At which pressure does C4S3N5 (P-1) have a volume per atom of 11.906 Å³? We accept a deviation of 0.080 Å³. The calculations use rVV10 in the unnamed code. Only the settings 0, 1, 2 and 4 GPa can be used for the runs.

First we calculate at 0 GPa. This gives 13.550 Å³.

The current value is too high. Because pressure lowers the volume per atom, the next setting is 2 GPa. This run gives 12.509 Å³.

From the last two runs, a straight line points to about 3.2 GPa. We use 4 GPa, the nearest available setting. The result is 11.879 Å³.

The result at 4 GPa is 11.879 Å³. This is close enough to 11.906 Å³, so we stop here.